The aim is to find the biaxial strain in the (001) plane at which the in-plane stress of ZnHg3TeSe2S (Pm) reaches 1.496 GPa, within 0.200 GPa. Calculations with PBEsol in VASP are used to answer this. Runs can be carried out at -2, -1, +1 and +2 %, and at no other settings.

Starting at -1 %, the calculation returns -0.803 GPa. As the result is too low and more stretching needs more tensile stress, the search moves to +1 %. That run gives 0.776 GPa.

A linear estimate based on the last two results gives about +1.9 %. At +2 %, the nearest available setting, the value is 1.548 GPa. This lies within the tolerance, and the search ends.